The aim is the biaxial strain in the (100) plane giving MoB (Cmcm) a mean nearest-neighbour distance of 2.083 Å, within 0.001 Å, found by r2SCAN calculations in VASP. The runs are restricted to -0.5, 0, +0.5 and +1 %.

The first run, at +0.5 %, gives 2.088 Å.

The result is too high, and because stretching a crystal usually moves its atoms apart, the correction points toward 0 %. The run there gives 2.083 Å.

As this lies within the tolerance, no further runs are needed. The search took two runs.